Using r2SCAN in the unnamed code, the volume per atom is calculated candidate by candidate until one of the 14 crystals of space group Pmm2 that contain phosphorus comes within 0.5 Å³ of 33.4 Å³. Below, each candidate is shown with its mean atomic mass, which is available in advance.

| candidate | mean atomic mass (u) |
|---|---|
| Al3In3Sb2AsP3 | 70 |
| In6Sb5P | 111 |
| AlGa3SbAsP2 | 62 |
| Ga6Sb5P | 88 |
| AlGaSbP | 62 |
| Ga3BSbP3 | 54 |
| AlGaPN | 35 |
| Al2In2As3P | 67 |
| InBAsP | 58 |
| AlInAsP | 62 |
| Al3BAsP3 | 32 |
| Al5InP6 | 36 |
| Ga2In2AsP3 | 67 |
| Al2B4AsP5 | 27 |

Guided by earlier results for crystals of space group Pmm2 that contain phosphorus, the search assumes that a higher mean atomic mass mostly means a larger volume per atom.

1. For AlGaPN, the first candidate, the result is 15.1 Å³.
2. That is too low, so a crystal with a higher mean atomic mass comes next: In6Sb5P, with 111 u. It gives 33.5 Å³.

That makes it the crystal sought, and the search stops after two runs.